Finding a crystal with a set minimum direct gap among films that contain niobium

Goal: find, among 14 films that contain niobium, a crystal whose minimum direct gap is 3.23 eV give or take 0.10 eV. Method: PBEsol, code: GPAW 26.7.0, one crystal per run.

From earlier calculations we already know the mean nearest-neighbour distance of every candidate. Here they are:

<table>
<tr><th>candidate</th><th>crystal structure</th><th>film</th><th>mean nearest-neighbour distance (Å)</th></tr>
<tr><td>KLiNb2Se4(11-20)</td><td>P-3m1</td><td>8.8 Å</td><td>2.58</td></tr>
<tr><td>NbBiTe4(100)</td><td>Pmn2_1</td><td>3.8 Å</td><td>2.67</td></tr>
<tr><td>YNbO4(100)</td><td>P2_1</td><td>5.1 Å</td><td>1.96</td></tr>
<tr><td>LaNbSi2O8(100)</td><td>I-4m2</td><td>6.9 Å</td><td>1.74</td></tr>
<tr><td>NbSi2BiO8(100)</td><td>I-4m2</td><td>10.2 Å</td><td>1.73</td></tr>
<tr><td>Sc2TaNbO8(001)</td><td>Immm</td><td>3.4 Å</td><td>2.00</td></tr>
<tr><td>Ba2LaNbO6(010)</td><td>C2/m</td><td>6.1 Å</td><td>2.13</td></tr>
<tr><td>NbInO4(001)</td><td>P2/c</td><td>5.1 Å</td><td>1.90</td></tr>
<tr><td>Nb2O5(110)</td><td>C2/m</td><td>7.3 Å</td><td>1.82</td></tr>
<tr><td>NbSeBr(001)</td><td>F-43m</td><td>10.3 Å</td><td>2.57</td></tr>
<tr><td>NbVBi2O8(100)</td><td>I-4m2</td><td>7.4 Å</td><td>1.85</td></tr>
<tr><td>LiNbS3(11-20)</td><td>R-3</td><td>9.2 Å</td><td>2.34</td></tr>
<tr><td>LiNbS2(10-10)</td><td>P6_3/mmc</td><td>5.8 Å</td><td>2.43</td></tr>
<tr><td>Nb2SeCO2(100)</td><td>P2_1</td><td>5.4 Å</td><td>1.97</td></tr>
</table>

A useful guide for films that contain niobium: in earlier results, a larger mean nearest-neighbour distance mostly came with a smaller minimum direct gap. We choose candidates with this in mind. We start with KLiNb2Se4(11-20), which gives 0.71 eV. Below target, so we go to Nb2O5(110), whose mean nearest-neighbour distance is smaller at 1.82 Å. Result: 3.26 eV. That meets the target of 3.23 eV within the tolerance, and the search stops here.